**HfAg2MoF12 (Cmmm): search over strain along [010] under uniaxial stress for a target uniaxial stress**

Goal: a uniaxial stress of -0.200 GPa (within 0.030 GPa) for HfAg2MoF12 (Cmmm), to be reached by adjusting the strain along [010] under uniaxial stress. All runs used rev-vdW-DF2 in Quantum ESPRESSO 7.5. We could run the calculations at -2, -1, +1 and +2 %, and at no other settings.

The first run, at +1 %, gave 0.161 GPa. So far the result was too high. It is known that more stretching needs more tensile stress. On that basis -1 % was chosen next. It gave -0.193 GPa. The result lay within the tolerance, so the search stopped there.